**Search for the biaxial strain in the (001) plane at which HfTiPb2O6 (Fm-3m) reaches a target band gap**

For HfTiPb2O6 (Fm-3m), the biaxial strain in the (001) plane is varied until the band gap comes within 0.01 eV of 2.48 eV, with each setting calculated in SIESTA 5.4.2 at the vdW-DF level. The crystal structures used here had been relaxed beforehand with PBEsol. Only the settings -2.25, -1.5, -0.75 and 0 % are available for runs.

The search is started at 0 %, where 2.52 eV is found.

Because the first run was placed at the end of the available range and its value was too high, the search is restricted to the settings on one side. The next run uses −1.5 %, and 2.46 eV is obtained.

A straight line through the last two runs reaches the target at about −1.00 %. The nearest available setting, −0.75 %, is used next and gives 2.49 eV.

The target is thereby met within the tolerance, so no further runs are made.